This entry searches for the biaxial strain in the (100) plane at which the volume per atom of HfMn3Fe3SiGe5 (P2) is 13.742 Å³, allowing 0.030 Å³. MACE-MPA-0 calculations in MACE supply the values. The calculations can be set up at -1.6, -0.8, 0, +0.8 and +1.6 %, and at no other settings.

First run: at -0.8 %, the value is 13.599 Å³. The value so far is too low. Since stretching a crystal usually gives it more volume, the next run moves to +0.8 %, which gives 13.910 Å³. The straight line through the two latest points crosses the target at roughly -0.06 %. At 0 %, the nearest setting, the value is 13.753 Å³. That is close enough to the target of 13.742 Å³, and the search stops after three runs.